# MgWS4 (P2/c): dependence of the band gap on biaxial strain in the (100) plane

Calculations with PBE0 in VASP were used to find the biaxial strain in the (100) plane that brings the band gap of MgWS4 (P2/c) to 1.21 eV within 0.01 eV. Prior to these calculations, the crystal structures were relaxed with r2SCAN. Calculations are available only at -4.5, -3, -1.5 and 0 %.

The first run, at 0 %, gives 1.10 eV. An end setting was used first and its value is too low. Only one side is left to search, and −1.5 % comes next, with 1.21 eV. This is within the tolerance, and the search ends after two runs.